Among 9 crystals that contain hafnium, which one has a maximum zone-centre phonon frequency without LO shift of 172.1 cm⁻¹? The tolerance is 20.0 cm⁻¹. Candidates are calculated one after another with LDA in VASP. The table below gives the mean nearest-neighbour distance of each candidate, taken from earlier calculations.

```
candidate         structure  mean nearest-neighbour distance (Å)
HfIr3            Cu3Au type                               2.7617
SrHf2SnO6              Amm2                               2.0835
HfWN                   P31m                               2.1132
HfMoSi2                Pmm2                               2.6177
SrHfO3     cubic perovskite                               2.2005
ZrHfSi2O8             I-4m2                               1.7032
HfC               rock salt                               2.2893
Hf2SnPbO6              Amm2                               2.0573
ZrHfSi2                Pmmm                               2.7071
```

Among crystals that contain hafnium, a larger mean nearest-neighbour distance mostly goes with a lower maximum zone-centre phonon frequency without LO shift. The search uses this rule to choose the next candidate. The first candidate is ZrHfSi2O8. Its maximum zone-centre phonon frequency without LO shift comes out as 1029.6 cm⁻¹. Too high, so we move to a larger mean nearest-neighbour distance. The candidate is HfIr3, at 2.7617 Å. The calculation yields 181.9 cm⁻¹. This crystal fulfils the target of 172.1 cm⁻¹. The search is complete.